Of 10 crystals that contain selenium, which reaches a minimum direct gap of 1.87 eV, within 0.06 eV? Calculations with optB86b-vdW in VASP 6.6.1 answer this, one candidate at a time. All calculations used structures relaxed earlier with r2SCAN. The following table gives the known mean atomic mass of each candidate.

```
candidate	mean atomic mass (u)
ZnAlGaSe4 (I-4)	68
Mg2GaAgSe4 (Pmn2_1)	68
Ge2SeS (P4/nmm)	64
Ge2SnSe3 (Cm)	83
GeSnSeS3 (P1)	61
Pb4Te3Se (C2/m)	161
IrSnSe (P2_1/c)	130
Pb2SeS (P4/nmm)	131
Na4SeSO8 (F222)	24
Ge2PbTe2Se (Cm)	114
```

For crystals that contain selenium, earlier results link a higher mean atomic mass to a smaller minimum direct gap in most cases. The choice follows this rule.

Ge2SeS is calculated first and gives 0.59 eV. The value falls short of the target, so the next candidate has a lower mean atomic mass. Na4SeSO8, at 24 u, gives 4.00 eV. Drawing a straight line through the two most recent results points to a mean atomic mass of roughly 49 u. Among the candidates left, GeSnSeS3 lies closest, at 61 u, and its calculation returned 1.90 eV. This meets the target within the tolerance, so the search ends here with this crystal.